Searching films with (010) faces that contain oxygen for a target ionisation energy

Among 11 films with (010) faces that contain oxygen, one with an ionisation energy of 6.68 eV is sought, within 0.10 eV. The candidates are calculated one by one with PBE in the unnamed plane-wave code.

The table below lists the band gap of each candidate. These values come from earlier calculations.

```
candidate       crystal structure    film  band gap (eV)
Mg2ZnHgO4(010)               Amm2  15.9 Å            0.5
Ga2SiGeO7(010)                 Cm   4.1 Å            0.6
HfNbO4(010)                  Pmmn   7.2 Å            0.2
Cd2SiO4(010)                 Pbam   9.7 Å            0.6
ZrTiN2O(010)                   Cc   5.4 Å            1.9
LaInCu2O4(010)               C2/m   5.5 Å            1.0
SiGeO4(010)                P2_1/c   4.4 Å            3.1
Mg2ZnCdO4(010)               Amm2  12.0 Å            1.1
Ca2PbO4(010)                 Pbam  14.9 Å            1.5
HfSnO4(010)                  Cmmm  13.8 Å            1.7
TaVO5(010)                 P2_1/m   7.5 Å            1.7
```

Candidates are chosen with one trend in mind. In earlier results for films with (010) faces that contain oxygen, those with a larger band gap mostly show a higher ionisation energy.

Candidate one is Mg2ZnCdO4(010). Its calculated ionisation energy is 5.46 eV. The last result is too low. A larger band gap should help, so TaVO5(010) (1.7 eV) is calculated. It gives 6.68 eV. TaVO5(010) gives 6.68 eV, which meets the target.